Which of 10 crystals that contain niobium has a Young's modulus of 438 GPa, within 10 GPa? The Young's modulus is calculated for one candidate at a time with PBEsol in VASP 6.6.1. The table below lists the volume per atom of the candidates, as obtained in earlier calculations.

```
candidate           volume per atom (Å³)
TiNb2N3 (I4/mmm)                    10.1
Nb2SiAs (P6_3/mmc)                  17.1
NbNi3 (P6_3/mmc)                    11.9
NbAl (Cmmm)                         16.4
TaNbIr6 (Fm-3m)                     14.6
TiNbAl2 (I-4m2)                     16.2
NbAlRh2 (P4/mmm)                    14.2
NbCu3Se3S (R3m)                     21.4
Nb2As3P (Cm)                        17.1
TaNbIn2O8 (P2)                      12.1
```

Among crystals that contain niobium, a larger volume per atom has mostly gone together with a lower Young's modulus in earlier results, and the choice of candidates is guided by this.

Starting with Nb2As3P, we obtain a Young's modulus of 245 GPa. With the result below the target, we continue with NbNi3, whose volume per atom is smaller at 11.9 Å³. It gives 266 GPa. This is too low, so a crystal with a smaller volume per atom comes next: TiNb2N3, whose volume per atom is 10.1 Å³. It gives 437 GPa. This value agrees with the target of 438 GPa within the tolerance, so this crystal is the one looked for.